We have 9 crystals that contain aluminium and want one whose minimum direct gap is 0.7 eV, plus or minus 0.1 eV. One candidate at a time, we calculate it with PBE in the unnamed plane-wave code. Earlier calculations give us the volume per atom for each candidate. They are collected here:

| candidate | structure | volume per atom (Å³) |
|---|---|---|
| TaNbAl2Pb4O12 | I4/mmm | 12.550 |
| KTaAl2O6 | P4mm | 11.768 |
| ScAlO3 | P4/mbm | 9.629 |
| LaLuAl2O6 | I-42m | 10.666 |
| ScAlO3 | cubic perovskite | 9.676 |
| KTi2AlO6 | P4/mmm | 11.486 |
| Al4SbAsP2 | Pm | 23.661 |
| AlInO3 | R32 | 10.899 |
| AlGaWO6 | P-42_1m | 10.317 |

We can lean on what is known for crystals that contain aluminium. There, those with a larger volume per atom have mostly shown a smaller minimum direct gap, and this guides the choice.

First we calculate LaLuAl2O6. The result is 3.9 eV.

Too high. We go to a larger volume per atom and take Al4SbAsP2, whose volume per atom is 23.661 Å³. That gives 0.7 eV.

This is close enough to the target of 0.7 eV, so the search can stop with this crystal.